The goal was to identify which of 8 crystals of space group P6_3/mmc has a Young's modulus of 303 GPa to within 10 GPa. For this purpose, the Young's modulus was calculated with LDA in VASP 6.6.1, one candidate after another.

The candidates and their formation energy, taken from earlier calculations, are summarised in the following table.

| candidate | formation energy (eV/atom) |
|---|---|
| ScN | -2.17 |
| SrAgAs | -0.83 |
| NaTaO2 | -2.61 |
| MoSe2 | -0.73 |
| InCuO2 | -1.40 |
| LiTaO2 | -2.77 |
| Na2MgZn | 0.10 |
| ScInSe3 | -0.95 |

Earlier results for crystals of space group P6_3/mmc show that those with a higher formation energy mostly have a lower Young's modulus, and this trend guided the choice among the candidates. The first candidate, ScInSe3, gives a Young's modulus of 43 GPa. This is below the target, so we turned to a crystal with a lower formation energy, namely LiTaO2 (-2.77 eV/atom), which gives 300 GPa. With agreement within the tolerance, this crystal is the one sought, found after two runs.